### Locating a desired electron affinity among films that contain lead

To find a crystal with an electron affinity of 1.5 eV (tolerance 0.1 eV) among 12 films that contain lead, we calculated candidates individually with PBE0@PBE in GPAW 26.7.0. Prior to these calculations, all structures were relaxed with PBE. For each candidate, the table below lists the band gap from earlier calculations.

| candidate | crystal structure | film | band gap (eV) |
|---|---|---|---|
| SrPbCl4(11-20) | R-3m | 10.0 Å | 5.984 |
| Pb5TeS4(110) | C2/m | 8.2 Å | 2.413 |
| PbS(001) | rock salt | 6.0 Å | 2.944 |
| SnPbSeS(11-20) | R3m | 4.3 Å | 2.631 |
| Cs2PbCl6(111) | Fm-3m | 12.5 Å | 3.409 |
| Pb6Te2SeS3(110) | P2/m | 11.5 Å | 1.686 |
| Ca2PbF6(10-10) | P-3m1 | 10.4 Å | 6.820 |
| Sr3Ca2PbCl12(11-20) | – | 8 Å, Ca at the surface | 6.045 |
| SnPb2SeS2(010) | Cm | 4.3 Å | 2.740 |
| Sr3Hg2PbCl12(11-20) | – | 8 Å, Hg at the surface | 4.266 |
| CaPbO2(100) | Pmma | 4.9 Å | 3.778 |
| Ge2PbTe3(11-20) | – | 13 Å, Pb at the surface | 1.471 |

Among films that contain lead, a larger band gap has mostly gone with a smaller electron affinity in earlier results. The search was guided by this relation.

The first candidate, SrPbCl4(11-20), gives an electron affinity of 2.1 eV. Being too high, the value calls for a larger band gap. For Ca2PbF6(10-10), with 6.820 eV, the result is 1.5 eV. The search among crystals stopped here, with the sought crystal identified after two runs.